This section looks for the biaxial strain in the (0001) plane that gives PbSbAsO6 (P312) a minimum direct gap of 2.17 eV, allowing a tolerance of 0.04 eV. The calculations were carried out with PBE in GPAW 26.7.0. Prior to the calculations reported here, each structure was relaxed with PBEsol. It should be said that runs could only be carried out at -2.4, -1.2, 0, +1.2 and +2.4 %, and no intermediate settings were considered.

I started at 0 %, which gives 2.33 eV.
The result is too high, and a second point is needed to know which way to go. At +2.4 % the value is 1.95 eV.
A straight line through the last two runs reaches the target at about +1.0 %. The nearest available setting is +1.2 %, which gives 2.14 eV.
This is within the tolerance, so the search ended here.